# Setting the density of Zn3SeS2 (P3m1) through the choice of biaxial strain in the (0001) plane

The task is to find the biaxial strain in the (0001) plane that puts the density of Zn3SeS2 (P3m1) at 4.47 g/cm³, with a tolerance of 0.01 g/cm³. We calculate with r2SCAN, using VASP 6.6.1. The available settings are 0, +1.5, +3 and +4.5 %. There are no runs at any other setting.

The first run is at 0 % and gives 4.56 g/cm³. Current value: too high. The physics says that stretching a crystal usually lowers its density, so the next setting is +1.5 %, and it yields 4.47 g/cm³. That meets the target of 4.47 g/cm³ within the tolerance, which ends the search.